Finding the wanted maximum zone-centre phonon frequency without LO shift among crystals that contain gallium

This exercise looks for a maximum zone-centre phonon frequency without LO shift of 391 cm⁻¹, within 10 cm⁻¹, among 10 crystals that contain gallium. Candidates are run one after the other with PET-OMat-S in UPET 0.3.1. Earlier calculations give the volume per atom for every candidate. These values are collected in the following table.

```
candidate    structure  volume per atom (Å³)
Ga2FeS4          P-42m                 21.18
ScAlGa2N4        P-4m2                 12.17
GaIn5N6             Pm                 15.33
GaCo4Ge3        Pmc2_1                 13.34
Ga4As3P           Amm2                 23.06
GaFe4S8          F-43m                 16.48
LiGaSeS         Pmn2_1                 22.34
NaGaHg2Se3S         Cm                 28.26
YAlGaN3           Imm2                 11.16
Mg4GaNi5          P4/m                 13.67
```

Earlier results for crystals that contain gallium show that those with a larger volume per atom mostly have a lower maximum zone-centre phonon frequency without LO shift. This guides the choice of the next candidate.

We start with LiGaSeS and obtain a maximum zone-centre phonon frequency without LO shift of 379 cm⁻¹. Since the value is below the target, the next choice is GaFe4S8, whose volume per atom is smaller at 16.48 Å³. The result is 389 cm⁻¹. With this result the target of 391 cm⁻¹ is met, and the search among the crystals is complete.